### Locating the target effective hole mass in a screen of crystals of three elements

This report tracks a search among 14 crystals of three elements for an effective hole mass of 0.59 mₑ within 0.05 mₑ, using optB88-vdW in SIESTA, one candidate per run. Earlier calculations have already provided the band gap of every candidate:

```
candidate          band gap (eV)
Cu3AgO2 (R-3m)              0.65
K2BrCl (C2/m)               4.62
Al4PN3 (Cm)                 0.40
HgPbS2 (P3m1)               0.84
ScGa2N3 (I-4m2)             1.75
Zn6Se5S (Cm)                1.24
Mg2ZnO3 (I4/mmm)            2.48
Al3BiSb2 (I-4m2)            0.62
TiSiC2 (R3m)                1.29
LuSiO (R-3m)                0.75
AlGa2As3 (P6_3mc)           0.35
Zn4TeSe3 (R3m)              0.44
ZrSnCl6 (P-31m)             2.36
Al5As3P2 (R3m)              1.55
```

For crystals of three elements, earlier results link a larger band gap mostly to a larger effective hole mass. The next candidate is chosen accordingly.

1. The first calculation, for ScGa2N3, gives 0.96 mₑ.
2. The result is above the target, so the next candidate has a smaller band gap. HgPbS2, at 0.84 eV, gives 0.68 mₑ.
3. The last two results, joined by a straight line, point to a band gap near 0.55 eV. Among those left, Al3BiSb2 at 0.62 eV is closest, and it gives 0.10 mₑ.
4. Too low. We move to a larger band gap and take LuSiO (0.75 eV), which gives 0.60 mₑ.

With the target, 0.59 mₑ, met, this is the crystal sought. The search ends after four runs.